Matching a wanted shear modulus within crystals of two elements

Among 16 crystals of two elements, one is sought whose shear modulus is 202.5 GPa within 4.0 GPa. Calculations with PET-OMAD-S in UPET are run on one candidate after another. We have the volume per atom for all candidates from earlier calculations. They are listed here.

| candidate | volume per atom (Å³) |
|---|---|
| YAu (CsCl type) | 22.32 |
| Mg3Bi2 (Pn-3m) | 30.96 |
| KF (rock salt) | 18.71 |
| RuSi (CsCl type) | 12.31 |
| MgTe (zinc blende) | 33.34 |
| CuIr (Pmmn) | 12.97 |
| PdGe (NiAs type) | 16.51 |
| CrB (I4_1/amd) | 8.13 |
| W2Mo5 (C2/m) | 15.45 |
| ZnS (P6_3mc) | 19.23 |
| MgAg (R-3m) | 18.11 |
| SnC (rock salt) | 13.33 |
| Al2Ru (I4/mmm) | 13.66 |
| Ge5Pb3 (Pm) | 28.24 |
| WMo3 (P4/mmm) | 15.42 |
| Nb3Al (Pm-3n) | 17.03 |

We can use a trend seen before in crystals of two elements: a larger volume per atom mostly comes with a lower shear modulus. It points to the next candidate.

The first candidate is W2Mo5. Its shear modulus comes out at 100.2 GPa.

The last result sits below the target. Next comes CrB, with its smaller volume per atom of 8.13 Å³, and it gives 202.1 GPa.

This is the one. No further candidates are needed.